The task is to find which of 13 films that contain gallium has a minimum direct gap of 2.376 eV, within 0.070 eV. The minimum direct gap is calculated for one candidate at a time, with r2SCAN in the unnamed plane-wave code.

Earlier calculations supply the mean nearest-neighbour distance. The table gives it for every candidate.

| candidate | crystal structure | film | mean nearest-neighbour distance (Å) |
|---|---|---|---|
| GaAlN2(100) | P-4m2 | 14.1 Å | 1.8837 |
| GaInO3(0001) | R-3 | 19.1 Å | 1.9814 |
| NbGaO4(100) | I-4m2 | 7.6 Å | 1.8844 |
| AlGaInP3(010) | Imm2 | 5.9 Å | 2.3880 |
| Ga2InAsP2(010) | Imm2 | 12.0 Å | 2.4002 |
| Ga2BiSb(11-20) | R3m | 9.0 Å | 2.6717 |
| Al4GaP5(100) | Imm2 | 3.9 Å | 2.2804 |
| Ga4SbAsP2(11-20) | R3m | 10.2 Å | 2.3922 |
| GaAlSb2(110) | I-42d | 13.0 Å | 2.6496 |
| Ga2InAs3(100) | I-4m2 | 8.3 Å | 2.4739 |
| GaBiO3(001) | Pcca | 5.0 Å | 2.0292 |
| GaP(110) | zinc blende | 3.8 Å | 2.2776 |
| GaInS3(11-20) | R3c | 12.7 Å | 2.2922 |

The candidates are films that contain gallium. For such films that contain gallium, earlier results link a larger mean nearest-neighbour distance with a smaller minimum direct gap in most cases. The choice relies on this link.

A first calculation for GaInS3(11-20) gives 1.829 eV. The result is too low. Next comes GaBiO3(001), with a smaller mean nearest-neighbour distance of 2.0292 Å. Its value is 2.690 eV. The result is too high. Next comes GaP(110), with a larger mean nearest-neighbour distance of 2.2776 Å. Its value is 2.409 eV. GaP(110) reaches the target of 2.376 eV with 2.409 eV. That took three runs.